Using PBEsol in VASP, the pressure was adjusted from run to run to bring the basal-plane product of resistivity and mean free path of Zr (hcp) to 14.31 ×10⁻¹⁶ Ω m², within 0.10 ×10⁻¹⁶ Ω m². The available settings are limited to 0, 2, 4 and 8 GPa.

A first calculation at 0 GPa returns 14.81 ×10⁻¹⁶ Ω m².
The first run used a setting at one end of the available range, and its value was too high. Only settings on one side therefore remain, and the next is 4 GPa, which gives 13.58 ×10⁻¹⁶ Ω m².
The last two runs, joined by a straight line, point to about 1.6 GPa. Taking the nearest available setting, 2 GPa, gives 14.26 ×10⁻¹⁶ Ω m².
This is within the tolerance of the target, so the search ends here.